# Tuning the band gap of KLaZr2O6 (I-42m) by biaxial strain in the (001) plane

Target: a band gap of 4.57 eV ± 0.01 eV for KLaZr2O6 (I-42m). Parameter varied: biaxial strain in the (001) plane. Method: LAK, VASP 6.6.1. Structural relaxation preceded these calculations and was done with r2SCAN. Calculations can be carried out at the following settings only: -3.6, -2.4, -1.2 and 0 %.

At 0 % the first result is 4.36 eV. Since the result at the extreme setting was already too low, the search continues on the one remaining side with −1.2 %, which gives 4.46 eV. The last two runs, joined by a straight line, place the target at about −2.5 %. At −2.4 %, the nearest setting available, the result is 4.52 eV. Drawing a straight line through the two latest results puts the target near −3.4 %, so the next run is at −3.6 %. It gives 4.57 eV. The result agrees with the target of 4.57 eV to within the tolerance, so the search is complete after four runs.